Which of these 16 crystals that contain niobium reaches a formation energy of −1.62 eV/atom, within 0.10 eV/atom? Candidates are calculated singly with MACE-MPA-0 in MACE.

Below, mean nearest-neighbour distance for each candidate, taken from earlier calculations.

\begin{tabular}{lrr}
\hline
candidate & structure & mean nearest-neighbour distance (Å) \\
\hline
Nb3CN2 & Amm2 & 2.096 \\
Nb4V2C3 & C2/m & 2.122 \\
LaScNb2O8 & I-4 & 1.977 \\
Ti2NbMoC4 & Cmm2 & 2.209 \\
NbW7 & Cmmm & 2.747 \\
TaNbW3 & I4mm & 2.772 \\
Na2NbOsO6 & R-3 & 2.059 \\
NbNiWMo & F-43m & 2.702 \\
Nb3W2Si3 & P6\_3/mcm & 2.588 \\
TaNb4N5 & P-6m2 & 2.226 \\
Ti4NbN5 & R-3m & 2.124 \\
Zr2NbN3 & C2/c & 2.257 \\
Ti4TaNbAl9Mo & Pmmm & 2.782 \\
ZrNbW2N2 & Amm2 & 2.119 \\
TiTaNb4N6 & P3m1 & 2.211 \\
ZrHfNb2O8 & P422 & 2.028 \\
\hline
\end{tabular}

Earlier results for crystals that contain niobium show mean nearest-neighbour distance and formation energy mostly rising together: a larger mean nearest-neighbour distance, a higher formation energy. The next candidate is chosen accordingly.

Calculating Na2NbOsO6 first yields a formation energy of −1.98 eV/atom. To bring the value up, we choose a larger mean nearest-neighbour distance. Ti4NbN5 has 2.124 Å and gives −1.63 eV/atom. This is the one looked for. It agrees with −1.62 eV/atom within the tolerance.